## Adjustment of thickness of a film with (110) faces toward a set mean nearest-neighbour distance for Hf2TiC3 (I4/mmm)

This search sought the thickness of a film with (110) faces giving Hf2TiC3 (I4/mmm) a mean nearest-neighbour distance of 2.1491 Å, within 0.0030 Å. All runs used r2SCAN with the unnamed plane-wave code. Runs were possible only at 4.5, 6.8, 9 and 11.3 Å.

Run 1 was made at 9 Å and gave 2.1991 Å. Too high, but one point did not fix the direction. A second run at 11.3 Å gave 2.2024 Å. The direction was wrong, so the search turned to 6.8 Å, which gave 2.1964 Å. The result moved toward the target but fell short. A run further on, at 4.5 Å, gave 2.1508 Å. The result fell inside the tolerance, so no further runs were made. The search took four runs.

Below is the full sequence of runs, given in the order they were performed.

| thickness (Å) | mean nearest-neighbour distance (Å) |
|---|---|
| 9 | 2.1991 |
| 11.3 | 2.2024 |
| 6.8 | 2.1964 |
| 4.5 | 2.1508 |